Runs with AM05 in VASP were used to locate the share of S replaced by Se at which the band gap of Li2GeS3 (Cc) equals 1.69 eV to within 0.02 eV. These runs start from structures that had already been relaxed with PBE. Calculations can only be done at 0, 33.3, 66.7, 83.3 and 100 %.

The first run is at 0 % and gives 2.39 eV. The opening run was at the limit of the settings and gave too high a value. All other settings are therefore on the same side, and 66.7 % came next. It returned 1.70 eV. That result is within the tolerance of the target, which ends the search.